Which biaxial strain in the (001) plane brings the mean nearest-neighbour distance of Si3Ge2 (C2/m) to 2.344 Å, within 0.002 Å? PET-OMAD-S calculations in UPET 0.3.1 give the answer. Calculations can be done at -2.4, -1.2, 0, +1.2 and +2.4 % and at no other settings.

The search starts at 0 %, which gives 2.370 Å. Stretching a crystal usually moves its atoms apart. With the current value too high, the next setting is −1.2 %, which yields 2.357 Å. Drawing a straight line through the last two results puts the target near −2.4 %. The closest available setting is −2.4 %, which gives 2.345 Å. With this result inside the tolerance, the search is complete.